# Dependence of the band gap of Ba3Ti2SnO9 (P4/mmm) on pressure

The question is at which pressure the band gap of Ba3Ti2SnO9 (P4/mmm) reaches 1.80 eV, within 0.01 eV. Calculations with optB88-vdW in SIESTA answer it. The crystal structures had been relaxed beforehand with PBE. Calculations are available only at 0, 4, 8 and 12 GPa, so the answer must be chosen from these settings.

Starting at 12 GPa gives 1.89 eV. The opening run, at the outermost setting, returned a value that is too high. The remaining candidates all lie on one side of it, so 8 GPa follows, with a result of 1.85 eV. From a linear estimate based on the last two runs, the target should lie near 3.0 GPa. The run at 4 GPa, the nearest available setting, gives 1.80 eV. The target of 1.80 eV is thereby reached within the tolerance, after three runs in total.